Our question: which of 9 crystals of space group P3m1 that contain tin has a Debye temperature of 289.8 K, within 10.0 K? We calculate the Debye temperature for one candidate at a time, with PBEsol in the unnamed code.

Before we start, here is the mean nearest-neighbour distance of each candidate, taken from earlier calculations.

```
candidate  mean nearest-neighbour distance (Å)
SiSnC2                                  1.9529
InAu2SnSb                               2.7996
Sn2PbSe2S                               2.9414
InAuPd2Sn                               2.6762
Si5Sn                                   2.3834
SiGe3Sn2                                2.5170
Si3Sn                                   2.4157
AuPdSnSb                                2.7524
Si7Sn5                                  2.5083
```

We can use a trend seen in crystals of space group P3m1 that contain tin. Those with a larger mean nearest-neighbour distance mostly have a lower Debye temperature. Candidate one is Si5Sn, with a result of 443.7 K. Since the value exceeds the target, the next candidate should have a larger mean nearest-neighbour distance. This is InAuPd2Sn, at 2.6762 Å, which yields 218.6 K. A linear estimate gives a mean nearest-neighbour distance of about 2.5836 Å. We choose SiGe3Sn2, whose mean nearest-neighbour distance of 2.5170 Å is the closest remaining. The calculation gives 292.7 K. This crystal is the one we were looking for.